**PbTe (rock salt): adjusting pressure to reach a given minimum direct gap**

The question is which pressure gives PbTe (rock salt) a minimum direct gap of 1.04 eV, allowing a deviation of 0.01 eV. I answer it with VASP 6.6.1, at the r2SCAN level. The available settings are limited to 0, 0.5, 1 and 2 GPa. No other settings can be run.

The first run, at 0 GPa, gives 1.09 eV.

I began at an extreme setting, and the value came out too high. That leaves the settings on a single side, and of these I take 1 GPa next. The result is 1.04 eV.

This is within the tolerance, so I stop here.